We search among 13 hafnium-doped crystals that contain oxygen for a crystal with a change in volume per atom of 3.425 %, within 0.090 %. We calculate the change in volume per atom for one candidate at a time with r2SCAN in VASP 6.6.1. The following table collects the distance to the site's neighbours of each candidate as obtained in earlier calculations.

| candidate | crystal structure | defect | mean distance to neighbours (Å) |
|---|---|---|---|
| Ba2ZrTiO6 | Fm-3m | Hf-doped, cell of 40 atoms | 2.0894 |
| SrTa2O6 | P4/mmm | Hf-doped, cell of 36 atoms | 2.0606 |
| ZrO2 | Pca2_1 | Hf-doped, cell of 24 atoms | 2.1449 |
| ZnWO4 | P2/c | Hf-doped, cell of 24 atoms | 2.0823 |
| Sr2TiTaO6 | P4/mmm | Hf-doped, cell of 40 atoms | 2.0434 |
| Ba2TiSnO6 | Fm-3m | Hf-doped, cell of 40 atoms | 2.0819 |
| YAsO4 | I4_1/a | Hf-doped, cell of 24 atoms | 2.2290 |
| NbAlO4 | C2/m | Hf-doped, cell of 36 atoms | 2.0588 |
| ScNbSi2O8 | I-4m2 | Hf-doped, cell of 48 atoms | 2.1844 |
| ZnO | wurtzite | Hf-doped, cell of 36 atoms | 1.9673 |
| ZrNbO4 | P-4m2 | Hf-doped, cell of 24 atoms | 2.0374 |
| ThTi2O6 | C2/c | Hf-doped, cell of 36 atoms | 2.0592 |
| LiBiO3 | R3c | Hf-doped, cell of 40 atoms | 2.0772 |

The choice of candidates follows a trend seen in earlier results for hafnium-doped crystals that contain oxygen. In these, a larger distance to the site's neighbours usually comes with a smaller change in volume per atom.

For Hf-doped Sr2TiTaO6, the first candidate, the calculation gives 1.669 %.

This is too low, so we turn to a crystal with a smaller distance to the site's neighbours: Hf-doped ZnO, with a distance to the site's neighbours of 1.9673 Å, gives 3.373 %.

This crystal fulfils the criterion, which concludes the search.